Among 13 crystals of space group P4/mmm that contain chlorine, we look for a transverse speed of sound of 1.30 km/s with a tolerance of 0.09 km/s. The transverse speed of sound of each candidate is calculated with PBE in VASP 6.6.1, one at a time.

From earlier calculations, the mean nearest-neighbour distance of every candidate is already known:

```
candidate  mean nearest-neighbour distance (Å)
NaLiCl2                                  2.729
Ca6BiPCl6                                2.869
Ca6AsPCl6                                2.858
Cs2BrCl                                  3.704
CuAgCl2                                  2.702
K2ClF                                    3.009
LiAgCl2                                  2.733
Ca6SbPCl6                                2.866
NaAgCl2                                  2.812
Sc2PCl3                                  2.544
Li2ClF                                   2.320
BaSrCl4                                  3.096
Li6BrClO2                                2.120
```

Among crystals of space group P4/mmm that contain chlorine, a larger mean nearest-neighbour distance mostly goes with a lower transverse speed of sound, as earlier results show. We use this to choose among the candidates. Starting with NaLiCl2, we obtain 2.85 km/s. This is too high, so the next candidate should have a larger mean nearest-neighbour distance. We take BaSrCl4, whose mean nearest-neighbour distance is 3.096 Å. It gives 1.92 km/s. The result is above the target. The next choice is a crystal with a larger mean nearest-neighbour distance: Cs2BrCl, at 3.704 Å. It gives 1.32 km/s. This crystal meets the target of 1.30 km/s within the tolerance. The search ends here, after three runs.